Among 11 crystals that contain nickel, we seek one with an elastic constant C44 of 105 GPa ± 2 GPa, computing candidates in turn with SevenNet-0 using SevenNet.

From earlier calculations, the candidates have the following volumes per atom:

```
candidate	volume per atom (Å³)
CrNi4 (I4/m)	10.9
TiNiGe (half-Heusler)	15.3
Ni2CuPt12 (I4/m)	14.9
Co3Ni3Cu2 (P4mm)	11.1
TaAlCoNi (P4mm)	12.9
Al4Ni3Cu (P4/mmm)	12.4
NiAg (P4/mmm)	14.2
CoNiPtSi6 (P3m1)	14.0
NiB (CsCl type)	7.9
CoNiPd (P3m1)	12.6
YNiSb (half-Heusler)	21.5
```

Earlier results show that crystals that contain nickel with a larger volume per atom mostly have a lower elastic constant C44. The selection follows this trend.

The calculation begins with CoNiPtSi6 and yields 15 GPa. This is too low, so a crystal with a smaller volume per atom follows: CrNi4 (10.9 Å³), giving 106 GPa. The search stops here: this is the crystal sought.